## Among crystals that contain tin: which crystal has the effective electron mass we need

The task: among 14 crystals that contain tin, find one whose effective electron mass is 0.14 mₑ, within 0.03 mₑ. We run SCAN in VASP 6.6.1 for one crystal at a time. The table below lists the minimum direct gap for every candidate, taken from earlier calculations.

| candidate | minimum direct gap (eV) |
|---|---|
| SnSiO4 (Pmn2_1) | 2.81 |
| ThPtSn (half-Heusler) | 0.84 |
| ZnBeSn2As4 (I-42m) | 0.41 |
| Si2SnC3 (I-4m2) | 2.05 |
| Si5Sn (I-4m2) | 0.49 |
| HfGe2SnO8 (Cmmm) | 2.43 |
| Ca3SnSe4 (Pmmm) | 1.57 |
| TiGeSn2Se4S4 (C2) | 1.29 |
| ThPdSn (half-Heusler) | 0.74 |
| HfSnPb2O6 (Fm-3m) | 2.96 |
| Ba2SnO4 (I4/mmm) | 3.72 |
| Sn2SO5 (C2/m) | 3.12 |
| Ba3SnO4 (Amm2) | 2.70 |
| Si3GeSnC3 (C2) | 0.65 |

Earlier results for crystals that contain tin show that those with a larger minimum direct gap mostly have a larger effective electron mass. We use this to guide the choice.

The first candidate is Si2SnC3. Its effective electron mass comes out as 0.29 mₑ. That is too high. So next we pick a crystal with a smaller minimum direct gap: Ca3SnSe4, at 1.57 eV. It gives 0.16 mₑ. This is the crystal we were looking for.